In this part we want to find which of 10 crystals of four elements has a band gap of 1.637 eV, within 0.090 eV. The band gap is calculated for one candidate at a time with PBEsol in Quantum ESPRESSO 7.5.

The table below lists the formation energy of each candidate, taken from earlier calculations.

| candidate | structure | formation energy (eV/atom) |
|---|---|---|
| GaIn2W2C | Amm2 | 0.4234 |
| Sr2ZrTiSe6 | P4/mmm | −1.3616 |
| Li2TlBiCl6 | Fm-3m | −1.0148 |
| ScGa2InN4 | P1 | −0.7003 |
| Cd2SeSO8 | Amm2 | −1.1819 |
| NaAuRe2O8 | I-4 | −1.4167 |
| Li3AgH4F8 | R-3m | −2.0727 |
| LiZnFe2As2 | Pmma | −0.2856 |
| SiGePbC | P3m1 | 0.6222 |
| LiAg2BrCl2 | P3m1 | −0.8547 |

Our choice was guided by earlier results for crystals of four elements, where those with a higher formation energy mostly have a smaller band gap.

For Cd2SeSO8, our first candidate, we get a band gap of 2.227 eV. This is higher than we want, so we went to ScGa2InN4, whose formation energy of −0.7003 eV/atom is higher. We get 1.656 eV. This matches 1.637 eV within the tolerance, so the search is over.